One at a time, 13 crystals that contain vanadium are calculated with PBEsol in VASP until one has a mean nearest-neighbour distance of 1.95 Å, within 0.03 Å.

The mean atomic mass of each candidate is already known and is listed below.

\begin{tabular}{lr}
\hline
candidate & mean atomic mass (u) \\
\hline
ZrV2PbO6 (Fm-3m) & 50 \\
HfVCd (I4mm) & 114 \\
TaVN2 (Amm2) & 65 \\
Ti2NbVPdSi3 (Pmmm) & 54 \\
La2VCrO6 (R-3) & 48 \\
VAl2 (P6/mmm) & 35 \\
Ba2VInO6 (P4/mmm) & 54 \\
TiVN2 (P-3m1) & 32 \\
NbV2W (Heusler) & 95 \\
Cs2VAgO4 (Cmc2\_1) & 61 \\
VCrB2 (Cm) & 31 \\
LiV2O5 (Pmmn) & 24 \\
VRuSi (half-Heusler) & 60 \\
\hline
\end{tabular}

For crystals that contain vanadium, earlier results link a higher mean atomic mass with a larger mean nearest-neighbour distance in most cases. That trend steers the choice of candidate.

The search starts with VRuSi, whose mean nearest-neighbour distance comes out at 2.45 Å. Above the target, so the search moves to a lower mean atomic mass. LiV2O5, with 24 u, gives 1.78 Å. A straight line through the two latest results meets the target at a mean atomic mass of about 33 u. TiVN2 (32 u) is the nearest still untried, and it gives 2.06 Å. Joining the last two points with a straight line gives a mean atomic mass near 29 u. VCrB2, with 31 u, is nearest among the rest and gives 1.97 Å. Having found the crystal that meets the target, the search stops after four runs.